This search finds the strain along [0001] under uniaxial stress that gives Li2NbSbO6 (R-3) a band gap of 2.75 eV, within 0.01 eV. Each run is an LDA calculation in Quantum ESPRESSO 7.5. All calculations use structures previously relaxed with PBEsol. The accessible settings are limited to -0.75, 0, +0.75 and +1.5 %.

Starting at 0 %, the value is 2.81 eV. One run cannot show the direction for a value above the target. A run at -0.75 % is added and gives 2.84 eV. A straight line through the last two runs reaches the target at about +1.50 %. The nearest available setting, +1.5 %, gives 2.74 eV. This matches the target within the tolerance. The search ends here, after three runs.